## Adjustment of the lattice parameter c of GeTe (R3m) through the pressure

The pressure at which the lattice parameter c of GeTe (R3m) reaches 10.73 Å, within 0.03 Å, is determined from calculations with PBE in VASP. Runs are possible at 0, 1, 2 and 4 GPa only, and no other settings were considered.

The first calculation, at 0 GPa, gives 10.92 Å.

The last value was found to be too high. This points to the side of 1 GPa, because pressure usually shortens the lattice parameters, and a value of 10.72 Å was obtained with that setting.

Since the deviation from 10.73 Å is within the tolerance, this setting was accepted and the search was terminated after two runs.